To find the biaxial strain in the (010) plane that brings the volume per atom of Si15Ge (Amm2) to 20.984 Å³, within a tolerance of 0.020 Å³, a sequence of CHGNet 0.3.0 calculations was run with the chgnet package. It should be kept in mind that the available settings are limited to 0, +0.5, +1 and +1.5 %.

The opening run is made at 0 % and returns 20.602 Å³.

The result so far was too low, and since stretching a crystal usually gives it more volume, the next run used +1 %, which gave 20.862 Å³.

A straight line through the last two runs reaches the target at about +1.47 %, and the nearest available setting, +1.5 %, gives 20.984 Å³.

The result is therefore close enough to the target, and the search concluded after three runs.